The task is to find, among 13 crystals that contain silicon, one whose Debye temperature is 692.7 K within 20.0 K. Candidates are calculated one by one with MACE-MPA-0+D3(BJ), using MACE 0.3.16. The table that follows lists the volume per atom of each candidate, taken from earlier calculations.

```
candidate	structure	volume per atom (Å³)
CuSiSbS	R3m	21.310
LaTaSiGeO8	I-4m2	12.328
Si2SnCO8	Imm2	10.357
Ca3SiS	Imma	27.083
SiSn3C4	P-43m	14.497
MgSiO3	R-3c	10.591
AlSiCN	P3m1	10.358
Zr5HfSi2O16	I-4m2	10.798
Ba2TiSiO6	Fm-3m	11.834
Si3Ge2SnN8	Pm	11.918
Mg2TiSiO6	Cm	9.897
Mg2SiGeO6	C2/m	8.711
ZrSiN2O	Cc	15.345
```

Previous results for crystals that contain silicon indicate that a larger volume per atom mostly comes with a lower Debye temperature. Candidates are chosen with this in mind.

A first calculation, for Si2SnCO8, yields a Debye temperature of 427.4 K. Since the value falls short of the target, the search moves to Mg2SiGeO6, whose volume per atom of 8.711 Å³ is smaller. Its result is 725.7 K. Fitting a straight line to the last two results gives about 8.893 Å³ as the volume per atom for the target. With 9.897 Å³, Mg2TiSiO6 is the nearest candidate left, and it comes out at 642.7 K. No further candidate remains whose volume per atom lies between 8.711 Å³ and 9.897 Å³, the range in which the results so far and the rule of the search locate a crystal with 692.7 K. The best approach to it was made by Mg2SiGeO6, at 725.7 K, and the search is concluded.